Which of the elemental crystals has the wanted basal-plane Drude plasma energy

Among 8 elemental crystals, one is sought whose basal-plane Drude plasma energy lies within 0.100 eV of 7.968 eV. Candidates are calculated one after the other, using PBE in GPAW. Earlier calculations provide these values of the Fermi velocity:

| candidate | structure | mean Fermi velocity (×10⁵ m/s) |
|---|---|---|
| Sr | hcp | 2.7 |
| Sn | I4_1/amd | 12.5 |
| In | R-3m | 14.7 |
| Al | I4_1/amd | 13.7 |
| Tl | hcp | 10.5 |
| Si | I4_1/amd | 12.6 |
| Ir | hcp | 5.2 |
| Ag | P6_3/mmc | 13.6 |

The choice is guided by earlier results for elemental crystals. In these, a higher Fermi velocity mostly comes with a higher basal-plane Drude plasma energy.

1. First candidate: In, with a basal-plane Drude plasma energy of 9.917 eV.
2. This is too high. A crystal with a lower Fermi velocity is next: Sn, with 12.5 ×10⁵ m/s. It gives 9.239 eV.
3. The result is above the target. The next candidate should have a lower Fermi velocity. Tl, at 10.5 ×10⁵ m/s, gives 6.687 eV.

This search ends with no crystal found. It used three runs. The wanted Fermi velocity is expected between 10.5 ×10⁵ m/s and 12.5 ×10⁵ m/s, based on the results and the search rule. The candidates not yet computed all fall outside that range. The best result is 9.239 eV, obtained for Sn.